# Finding a crystal with a given maximum zone-centre phonon frequency without LO shift among crystals that contain boron

rVV10 calculations in the unnamed code are run on 8 crystals that contain boron, one at a time, until one shows a maximum zone-centre phonon frequency without LO shift of 1152 cm⁻¹ within 10 cm⁻¹. The table lists the mean nearest-neighbour distance of each candidate, taken from earlier calculations.

\begin{tabular}{lrr}
\hline
candidate & structure & mean nearest-neighbour distance (Å) \\
\hline
AlBTeC & P3m1 & 2.198 \\
BP & Fmm2 & 1.857 \\
GaB3As2N2 & Pmm2 & 1.644 \\
BAs & P6\_3/mmc & 1.961 \\
AlB2PN2 & Cm & 1.602 \\
AlB2SbN2 & Cm & 1.666 \\
Al2B2AsN3 & Pmm2 & 1.698 \\
InBN2 & P-3m1 & 1.852 \\
\hline
\end{tabular}

Earlier results for crystals that contain boron show that those with a larger mean nearest-neighbour distance mostly have a lower maximum zone-centre phonon frequency without LO shift. This guides the choice. The first calculation, for Al2B2AsN3, gives a maximum zone-centre phonon frequency without LO shift of 1105 cm⁻¹. The last result is below the target, so GaB3As2N2 follows, whose mean nearest-neighbour distance of 1.644 Å is smaller. It yields 1378 cm⁻¹. A straight line through the two latest results reaches the target at a mean nearest-neighbour distance near 1.689 Å. AlB2SbN2 has the closest mean nearest-neighbour distance of the remaining crystals, 1.666 Å, and yields 1150 cm⁻¹. That matches the target of 1152 cm⁻¹, and the search among the crystals stops here.